### Finding the biaxial strain in the (001) plane that gives Al3InBi3As (Cm) a chosen density

The aim is to find the biaxial strain in the (001) plane at which the density of Al3InBi3As (Cm) reaches 6.22 g/cm³, within 0.01 g/cm³. Calculations with PBEsol in VASP 6.6.1 answer this. Each calculation must use one of the settings -2.4, -1.2, 0, +1.2 and +2.4 %. Settings outside this list are not available.

At +2.4 %, the result is 5.92 g/cm³. The value obtained so far was too low. It is known that stretching a crystal usually lowers its density. The next run therefore used +1.2 %, on the side this points to. It gave 5.99 g/cm³. A linear estimate puts the target at roughly -2.7 %. The nearest setting, -2.4 %, gives 6.22 g/cm³. This result lies within the tolerance, so the search ends here.